### Searching crystals of space group Pm-3m for a target density

The question is which of 11 crystals of space group Pm-3m comes within 0.200 g/cm³ of a density of 5.678 g/cm³. Calculations with MS-B86bl in VASP check one candidate at a time. The following list shows the mean atomic mass, known for all candidates.

| candidate | mean atomic mass (u) |
|---|---|
| Ta3MoC4 | 86 |
| LaY3N4 | 58 |
| TaMo3C4 | 65 |
| Pd3RuSi8 | 54 |
| TiPd3Si8 | 49 |
| CoPd3Si8 | 50 |
| GaIn3As4 | 89 |
| Pd3PtSi8 | 62 |
| Ga3InAs4 | 78 |
| NiPd3Si8 | 50 |
| La3YN4 | 70 |

In crystals of space group Pm-3m, a higher mean atomic mass usually comes with a higher density, according to earlier results. The search relies on this. The first candidate is Ga3InAs4, with a density of 6.373 g/cm³. The result exceeds the target. We move to a lower mean atomic mass and pick La3YN4 (70 u), which gives 6.571 g/cm³. For La3YN4, the value moves the wrong way. The mean atomic mass alone does not settle the outcome. Since the value is too high, we choose TaMo3C4, whose mean atomic mass is lower at 65 u. Its result is 10.184 g/cm³. The result for TaMo3C4 breaks the expected trend and moves away from the target, so more than the mean atomic mass counts. Since the value is too high, we choose TiPd3Si8, whose mean atomic mass is lower at 49 u. Its result is 4.961 g/cm³. Since the value is too low, we choose Pd3RuSi8, whose mean atomic mass is higher at 54 u. Its result is 5.741 g/cm³. The value falls within the tolerance, which makes this the crystal the search looks for.